Selecting crystals that contain iron by their net spin moment per atom: a worked example

This search goes through 15 crystals that contain iron to find one with a net spin moment per atom of 0.9 μB, within 0.1 μB. Candidates are calculated one by one with WC, using FLEUR MaX-R8.1. All structures had first been relaxed with r2SCAN. The properties were then calculated with another method. The table below lists the density of states near the Fermi level for each candidate. These values come from earlier calculations.

```json
[
  {"candidate": "FeNiPdPt (P2/m)", "DOS within 0.2 eV of the Fermi level (states/eV per atom)": 0.989},
  {"candidate": "Fe3Co2Ni (P-3m1)", "DOS within 0.2 eV of the Fermi level (states/eV per atom)": 1.249},
  {"candidate": "MnFe (CsCl type)", "DOS within 0.2 eV of the Fermi level (states/eV per atom)": 1.235},
  {"candidate": "Fe3Co3Pt2 (P-4m2)", "DOS within 0.2 eV of the Fermi level (states/eV per atom)": 1.015},
  {"candidate": "GaFe2Pt (F-43m)", "DOS within 0.2 eV of the Fermi level (states/eV per atom)": 0.494},
  {"candidate": "Fe2PtSn (F-43m)", "DOS within 0.2 eV of the Fermi level (states/eV per atom)": 0.554},
  {"candidate": "Fe2PtPb (F-43m)", "DOS within 0.2 eV of the Fermi level (states/eV per atom)": 0.563},
  {"candidate": "Fe3Co2Pt (P-3m1)", "DOS within 0.2 eV of the Fermi level (states/eV per atom)": 1.176},
  {"candidate": "Fe3Pd3Pt2 (P-4m2)", "DOS within 0.2 eV of the Fermi level (states/eV per atom)": 0.912},
  {"candidate": "InFe (P6/mmm)", "DOS within 0.2 eV of the Fermi level (states/eV per atom)": 0.748},
  {"candidate": "FeSn (P6/mmm)", "DOS within 0.2 eV of the Fermi level (states/eV per atom)": 0.831},
  {"candidate": "KFe2As2 (I4/mmm)", "DOS within 0.2 eV of the Fermi level (states/eV per atom)": 0.785},
  {"candidate": "FePd (CsCl type)", "DOS within 0.2 eV of the Fermi level (states/eV per atom)": 1.441},
  {"candidate": "Fe3Co2Pd (P-3m1)", "DOS within 0.2 eV of the Fermi level (states/eV per atom)": 1.113},
  {"candidate": "FeSb (P6/mmm)", "DOS within 0.2 eV of the Fermi level (states/eV per atom)": 0.921}
]
```

Among crystals that contain iron, a higher density of states near the Fermi level mostly goes with a larger net spin moment per atom, as earlier results show. We use this to choose among the candidates. Candidate 1 is MnFe, with a calculated net spin moment per atom of 1.6 μB. Too high. Following the rule of thumb, we pick FeSn, with a lower density of states near the Fermi level of 0.831 states/eV per atom. The result is 1.0 μB. The target is met by FeSn, with 1.0 μB.